Calculations with PBE in VASP 6.6.1 determine at which pressure the density of TiSnS4 (I-4m2) reaches 3.329 g/cm³ within 0.010 g/cm³. Calculations are available only at 0, 1.5, 3 and 4.5 GPa.

We start at 1.5 GPa, which gives 3.419 g/cm³.

0 GPa is chosen next because the value is too high and pressure raises the density. It gives 3.332 g/cm³.

The result matches the target of 3.329 g/cm³ within tolerance, and no further runs are needed.